At which strain along [11-20] under uniaxial stress does the transverse strain of ZrRuN2 (R-3m) come to −1.2 %, within 0.2 %? Calculations with SevenNet-0+D3(BJ), carried out in SevenNet 0.13.0, are used to answer this. A run may be performed at each of the settings -3, -1.5, +1.5 and +3 %, but at no other setting.

The initial calculation at −3 % yields 2.0 %. The current value is too high. It is known that a crystal that is stretched in one direction usually shrinks across it, so the search continues with −1.5 %, which yields 0.8 %. A linear estimate from the last two results places the target at about +1.0 %. The closest setting available, +1.5 %, gives −0.7 %. Drawing a straight line through the last two points puts the target near +2.5 %. The next run is therefore made at +3 %, the nearest available setting, and gives −1.3 %. This lies within the tolerance of the target value, and no further runs are needed.